For 11 crystals that contain sulfur, the aim was to find one with a minimum direct gap of 1.25 eV, within 0.05 eV. The minimum direct gap was obtained one candidate at a time, with LDA (VWN) in FLEUR. Structural relaxation had been carried out beforehand with PBEsol. The candidates are listed below together with their mean atomic mass, known from before.

```
candidate,mean atomic mass (u)
KAg2PS4 (I-42m),51.8
MgZn2Cd3S6 (P3m1),57.1
Zn5PbS6 (P3m1),60.5
CdSnS2 (P3m1),73.8
VCu3S4 (P-43m),46.2
MgZnHgS3 (P3m1),64.4
ZnCdSeS (Pmm2),72.2
Zn3CdS4 (P-43m),54.6
Zn6SeS5 (P3m1),52.6
SrS (rock salt),59.8
MgZn2S3 (P3m1),41.9
```

Earlier results for crystals that contain sulfur show that those with a higher mean atomic mass mostly have a smaller minimum direct gap, and this was used to guide the choice of candidates. For VCu3S4, the first candidate, the minimum direct gap came out as 1.39 eV. Too high a result was obtained, and the next candidate, KAg2PS4, was picked for its higher mean atomic mass of 51.8 u. Its result is 1.66 eV. For KAg2PS4, the result went the wrong way, which shows that the mean atomic mass does not decide everything. The search was continued from there. To bring the result down, SrS was taken next, as its mean atomic mass of 59.8 u is higher. It gave 2.70 eV. Against the rule of thumb, SrS took the result further from the target. Evidently the mean atomic mass is not the only thing that matters, and the search went on. To bring the result down, CdSnS2 was taken next, as its mean atomic mass of 73.8 u is higher. It gave 1.21 eV. With this value the target of 1.25 eV is reached within the tolerance, and this crystal was taken as the answer after four runs.